At which pressure does the Fermi velocity of NbW (CsCl type) come to 8.9 ×10⁵ m/s, within 0.1 ×10⁵ m/s? We answer this with PBEsol calculations in CP2K 2026.2. We can run the calculation at 0, 4, 8 and 16 GPa, and at no other setting.

The search begins at 4 GPa. This gives 8.6 ×10⁵ m/s. This is too low. One run does not show which way to go. A second run at 0 GPa gives 8.3 ×10⁵ m/s. From the last two runs, a straight line gives about 8.0 GPa. We take 8 GPa, the nearest setting. It returns 8.9 ×10⁵ m/s. This matches the target of 8.9 ×10⁵ m/s within the tolerance. The search ends after three runs.